**A target minimum direct gap among crystals of space group I4/mmm**

The aim is to find, among 13 crystals of space group I4/mmm, one with a minimum direct gap of 2.5 eV, to within 0.1 eV. The minimum direct gap is calculated with r2SCAN in VASP, one candidate at a time.

Earlier calculations give the following volume per atom for each candidate.

```
candidate     volume per atom (Å³)
MgPb2TeSe2                  28.393
Ba2HfO4                     16.787
KNa2BN2                     15.101
Sr2ZnP2                     29.692
Sr2HfO4                     15.162
Ca2HfO4                     14.073
K2MgF4                      14.611
CsAuBr3                     34.939
K6SeS2                      35.151
BaAg2Se2                    25.039
Rb2HgO2                     24.481
Ta2PbBi2O9                  13.585
Na2La2Si3O10                10.731
```

The choice is guided by earlier results for crystals of space group I4/mmm: where the volume per atom is larger, the minimum direct gap is mostly smaller. First comes BaAg2Se2. Its minimum direct gap is 1.3 eV. Below target. Next is Ba2HfO4, whose volume per atom is smaller, at 16.787 Å³. It returns 4.0 eV. Above target. Next is Rb2HgO2, whose volume per atom is larger, at 24.481 Å³. It returns 2.5 eV. The result is close enough to the target, and the search among crystals stops here.